Finding the thickness of a film with (10-11) faces that gives NaSbO3 (R-3) the wanted electron affinity

Goal: find the thickness of a film with (10-11) faces at which NaSbO3 (R-3) has an electron affinity of 4.37 eV, give or take 0.02 eV. Method: PBE in GPAW 26.7.0. The settings we could run are 4.5, 9, 13.5 and 18 Å. Nothing in between was computed.

Starting at 13.5 Å gives 4.49 eV.

That's too high, and one run doesn't show which way to go, so the next is at 9 Å. It gives 4.37 eV. This one is inside the tolerance, and the search ends with two runs.